Finding the strain along [001] under uniaxial stress at which Bi2SeO2 (I4/mmm) reaches the wanted minimum direct gap

We look for the strain along [001] under uniaxial stress at which Bi2SeO2 (I4/mmm) has a minimum direct gap of 1.37 eV, within 0.01 eV. All runs use PBEsol in VASP. Only the settings -4.5, -3, -1.5 and 0 % are available for runs.

Starting at -4.5 % gives 1.25 eV. Result of the first run: too low, at the end of the range of settings. The search therefore continues on the one remaining side, with -1.5 %, which gives 1.41 eV. Between -4.5 % and -1.5 % lies the target, so we run at -3 %. It gives 1.37 eV. The run at -3 % gives 1.37 eV, which meets the target. The search ends after three runs.